The task is to find the thickness of a film with (110) faces giving ZnTe (zinc blende) an ionisation energy of 5.432 eV, to within 0.010 eV. Runs are done with LDA in CP2K 2026.2. The available settings are limited to 4.3, 8.6, 12.8 and 17.1 Å.

We start at 17.1 Å and obtain 5.192 eV.

Result of the first run: too low, at the end of the range of settings. The search therefore continues on the one remaining side, with 8.6 Å, which gives 5.254 eV.

The last step went the right way but not far enough, so the next run is at 4.3 Å, further on. It gives 5.431 eV.

The result meets the target of 5.432 eV within tolerance, and the search is complete.